Problem: determine the pressure that gives Hf2TiO6 (P-3m1) a band gap of 2.00 eV ± 0.01 eV. Method: PBEsol, as run in the unnamed plane-wave code. The setting can take only the values 0, 5, 10, 15 and 20 GPa, and each run uses one of these.

The search starts at 0 GPa. The result there is 1.87 eV. An extreme setting was used first, and the value it produced is below the target. Because no setting lies further out, the search proceeds inward to 5 GPa, which gives 1.90 eV.

A linear estimate gives about 21.7 GPa. The next run uses the nearest available setting, 20 GPa, and yields 2.00 eV. The result lies within the tolerance of the target value, and the search stops after three runs.